# Selecting from films that contain germanium by band gap

This workflow searches 10 films that contain germanium for one whose band gap equals 3.901 eV to within 0.200 eV, calculating candidates one after another with r2SCAN+D3(BJ)-ATM in the unnamed plane-wave code.

The following table gives the mean nearest-neighbour distance of the candidates, taken from calculations made earlier.

```
candidate	crystal structure	film	mean nearest-neighbour distance (Å)
PdGe(001)	Pnma	12.4 Å	2.4883
MgGeN2(100)	Pna2_1	8.3 Å	1.8434
VGe2(11-20)	P6_222	4.0 Å	2.4718
Ca2Ge3O8(110)	C2/m	5.1 Å	1.8380
Si2GeSnC2(11-20)	P3m1	3.5 Å	1.9157
ThGeO4(001)	I4_1/a	5.7 Å	1.8571
Cu2GeS3(010)	Cc	17.0 Å	2.2295
TiWSi2Ge2(110)	F222	8.2 Å	2.5073
TiGe2(100)	Fddd	4.9 Å	2.4127
GeO2(110)	rutile	15.7 Å	1.8486
```

In earlier results for films that contain germanium, crystals whose mean nearest-neighbour distance is larger mostly have a band gap that is smaller, which serves as a guide for the selection.

Beginning with PdGe(001), the workflow obtains a band gap of 0.000 eV.

With the last result too low, Ca2Ge3O8(110) is chosen next for its smaller mean nearest-neighbour distance of 1.8380 Å. Its calculation gives 3.815 eV.

Since the result lies within the tolerance around the target of 3.901 eV, this crystal is the one sought, and the search is complete.